At which share of Al replaced by In does the lattice parameter a of Al2O3 (R-3c) come to 5.327 Å, within 0.040 Å? This is answered by PBEsol calculations carried out in the unnamed plane-wave code. The settings available for runs are limited to 0, 25, 50, 75 and 100 %.

The calculation at 25 % yields 4.963 Å. This is too low, and the direction is not yet known, so a second run is made at 50 %. It gives 5.147 Å.

A linear estimate from the last two runs puts the target near 74 %. At 75 %, the closest setting available, 5.333 Å is obtained. This result lies within the tolerance of the target value, so no further runs were made.